The question addressed here is at which shear strain between [0001] and [1-100] the minimum direct gap of AlGa5P6 (P3m1) comes to 2.704 eV, allowing a deviation of 0.020 eV. Calculations with GLLB-SC, run in GPAW, are used to answer it. Structural relaxation was done in a separate, earlier step with PBEsol, and the values here were computed on the resulting structures. Runs can be carried out at 0, +2.25, +4.5 and +6.75 % and at no other settings.

The search begins at 0 %, where the result is 2.830 eV. The search began at one end of the settings, where the result turned out too high. Only one direction was left open after that, and the following run, at +2.25 %, gave 2.704 eV. With 2.704 eV at +2.25 %, the target is met, after two runs in total.